Using PBE in GPAW, we vary the strain along a shortest lattice vector under uniaxial stress for Sb2Te2Se (single layer) until its electron affinity comes to 4.47 eV, within 0.01 eV. Keep in mind that runs can be done only at 0, +1, +2 and +3 %.

The first run, at 0 %, gives 4.40 eV.

An extreme setting was used first, and the result was too low. The remaining candidates all lie on one side of it. Next is +2 %, with a result of 4.54 eV.

A straight line through the last two runs reaches the target at about +1.0 %. The nearest available setting is +1 %, which gives 4.47 eV.

That is within the tolerance, which ends the search after three runs.